Calculations in the unnamed code with r2SCAN are used here. They should find the share of O replaced by N at which YNbO4 (C2/c) reaches a lattice parameter a of 7.082 Å, within 0.002 Å. Only a limited set of settings is available. It consists of 0, 3.12, 6.25 and 12.5 %.

Run one is at 6.25 %. It yields 7.060 Å. This falls short of the target. A single point cannot show the way. At 3.12 %, the second run gives 7.070 Å. The change helped, but the target is not reached yet. Next is 0 %, further along. It gives 7.083 Å. The result matches 7.082 Å within the tolerance. We stop here.